This section searches 9 crystals of space group Pmc2_1 for a longitudinal speed of sound of 4.998 km/s, with a tolerance of 0.040 km/s. We compute the longitudinal speed of sound of one candidate after another with SevenNet-0 in SevenNet.

The starting point is the volume per atom of each candidate, which earlier calculations supply as follows.

```
candidate,volume per atom (Å³)
HfWSi2,15.69
Ga2FeCo,12.65
CoNiSiGe,12.66
Mg3CoSi2O8,10.76
WSiC2,10.92
TiRu2MoSi2,14.35
Rh2SiGe,14.72
TiWSi2,14.51
ZrWSi2,16.08
```

The choice of the next candidate follows a trend seen in earlier results for crystals of space group Pmc2_1: a larger volume per atom mostly comes with a lower longitudinal speed of sound.

1. A first calculation, for WSiC2, returns 5.867 km/s.
2. Since the result exceeds the target, the next candidate has a larger volume per atom. We take CoNiSiGe (12.66 Å³) and find 5.505 km/s.
3. A straight line through the last two results puts the target at a volume per atom of about 15.10 Å³. Among the remaining candidates, Rh2SiGe comes nearest (14.72 Å³), and it gives 4.987 km/s.

The result meets the target of 4.998 km/s, so this crystal is the one sought.